# Choice of pressure for a target lattice parameter c in TiNiSi (Pnma)

I ask at which pressure the lattice parameter c of TiNiSi (Pnma) reaches 6.8956 Å, within 0.0040 Å, and answer it with PBEsol calculations in VASP. The available settings are limited to 0, 3, 6 and 9 GPa. No other settings can be run.

A first calculation at 0 GPa yields 6.9554 Å. So far the result is too high. It is known that pressure usually shortens the lattice parameters. This points me to 3 GPa, and that run gives 6.9227 Å. The linear estimate through the last two points is 5.5 GPa. Taking the nearest available setting, 6 GPa, I obtain 6.8931 Å. This result lies close enough to 6.8956 Å, and the search ends after three runs.